Using VASP 6.6.1 with PBEsol, candidates among 9 crystals that contain germanium are calculated one by one until one has a mean nearest-neighbour distance of 2.56 Å, within 0.03 Å. Listed below is the mean atomic mass of every candidate, known in advance.

| candidate | structure | mean atomic mass (u) |
|---|---|---|
| Ti3GeSnC3 | P4/mmm | 46.4 |
| VGaGeC | P3m1 | 51.3 |
| CrGeTe2 | Pnnm | 95.0 |
| La2NbCrGe6 | P-3m1 | 85.9 |
| ZrSi2GeO8 | I-4 | 29.0 |
| GeF2 | P4_12_12 | 36.9 |
| CaGeBO | P4/nmm | 34.9 |
| Si2GeSnO8 | P2 | 31.3 |
| HfTiGe2O8 | I-4 | 41.6 |

For crystals that contain germanium, earlier results link a higher mean atomic mass with a larger mean nearest-neighbour distance in most cases. Candidates are picked with this in mind.

The first calculation, for Si2GeSnO8, gives 1.80 Å. The result is below target. Next comes La2NbCrGe6, whose mean atomic mass is higher at 85.9 u, and it gives 2.63 Å. Since the value is too high, a crystal with a lower mean atomic mass is chosen next. This is VGaGeC, with 51.3 u, and it gives 2.10 Å. After three runs, still no crystal found. Target: 2.56 Å. Going by the results and the search rule, the mean atomic mass of the wanted crystal should lie between 51.3 u and 85.9 u. None of the remaining candidates lies there. The nearest result was that of La2NbCrGe6, 2.63 Å.